Using HSE06 in the unnamed code, we look for the biaxial strain in the (010) plane that brings the maximum atomic spin moment of MnB (Cmcm) to 2.55 μB, within 0.01 μB. The crystal structures were relaxed beforehand with PBEsol. The runs are restricted to -1.6, -0.8, 0, +0.8 and +1.6 %. No other settings can be used.

A first calculation at 0 % yields 2.63 μB. This is above the target. With only one point, the direction is not yet clear, so we try -1.6 % next, which gives 2.55 μB. The result lies within the tolerance, which ends the search after two runs.